For SiGeSn2 (Pmm2), which share of Sn replaced by As brings the lattice parameter b to 4.333 Å, give or take 0.004 Å? We find out by running PBE in CP2K. Keep in mind that the runs are limited to 0, 6.25, 12.5 and 25 %.

The first run, at 6.25 %, gives 4.343 Å. This lies above the target. To see which way the value moves, we run at 12.5 % as well and get 4.341 Å. Still short of the target, so we push on to 25 %, which gives 4.323 Å. No setting works here. The settings 12.5 % and 25 % are neighbours, and the target 4.333 Å falls between their results without either being close enough. The best we can do is 12.5 %, at 4.341 Å. Interpolating linearly, the target would be hit at about 18.1 %.